This section looks for the thickness of a film with (0001) faces at which the minimum direct gap of AlGaO3 (R-3) comes to 6.06 eV (to within 0.01 eV). The calculations use PBE0@PBE in GPAW. The crystal structures had been relaxed beforehand with another method, PBE. Runs are possible at 4.5, 8.9, 13.4 and 17.9 Å and at no other settings.

The first run, at 17.9 Å, gives 6.09 eV. With the first setting already at the limit of the range and its result too high, every remaining candidate lies on one side. Next in line is 13.4 Å, with a result of 6.06 eV. The value lies inside the tolerance, so the search finishes with two runs.